The aim is to find the biaxial strain in the (0001) plane at which WMoSe2S2 (P-6m2) has a strain normal to the plane of 0.208 %, within 0.040 %. The strain normal to the plane is calculated with rev-vdW-DF2 in CP2K. Calculations are available only at -1, -0.5, +0.5 and +1 %.

A first calculation at −1 % gives 0.456 %. So far the value is too high. The next setting, −0.5 %, is chosen on the side indicated by the fact that a crystal that is stretched in a plane usually gets thinner across it, and it gives 0.211 %. This meets the target: −0.5 %, with 0.211 %.